This exercise finds the biaxial strain in the (0001) plane giving LaAlO3 (R-3c) a density of 7.17 g/cm³, within 0.02 g/cm³. All runs are PBEsol+D3(BJ) calculations in SIESTA 5.4.2. The calculations can be set up for the following settings and no others: -4.5, -3, -1.5 and 0 %.

We start at 0 % and obtain 6.70 g/cm³. It is known that stretching a crystal usually lowers its density. The value so far is too low, so the next run uses -3 %, with a result of 7.01 g/cm³. From the last two runs, a linear estimate gives roughly -4.5 %. The nearest setting is -4.5 %, with a result of 7.18 g/cm³. With 7.18 g/cm³ at -4.5 %, the target of 7.17 g/cm³ is met after three runs.